The question here is which of 12 crystals that contain bismuth has a shear modulus of 54.09 GPa, within 2.00 GPa. The shear modulus is calculated with PBEsol in the unnamed plane-wave code, for one candidate at a time. Previous calculations have already established the formation energy of the candidates, and these values are listed here.

| candidate | formation energy (eV/atom) |
|---|---|
| LaBiO4 (C2/c) | -2.04 |
| SrBiIO2 (Cmcm) | -1.95 |
| CuBiO2 (R-3m) | -0.84 |
| Gd4BiSbO4 (P4/mmm) | -2.74 |
| Al4Bi3Sb (I4mm) | 0.08 |
| YNiBi (half-Heusler) | -0.73 |
| Al2GaCd3Bi3Te3 (Cm) | -0.14 |
| Ca6SiBiN2 (Fm-3m) | -0.90 |
| Li3BiTe3 (R3c) | -0.65 |
| Ca2ScBiO6 (R-3) | -2.50 |
| CsRbBi2F8 (P2/m) | -2.56 |
| In2CuBiSe2 (I-4m2) | -0.18 |

Earlier results for crystals that contain bismuth show that those with a higher formation energy mostly have a lower shear modulus. This guides the choice among the candidates.

The first candidate is Al2GaCd3Bi3Te3, whose shear modulus comes out as 18.20 GPa. Since the result falls short of the target, we turn to a lower formation energy and take LaBiO4, with -2.04 eV/atom, which gives 52.83 GPa. That agrees with 54.09 GPa within the tolerance, so this crystal is the one we were looking for.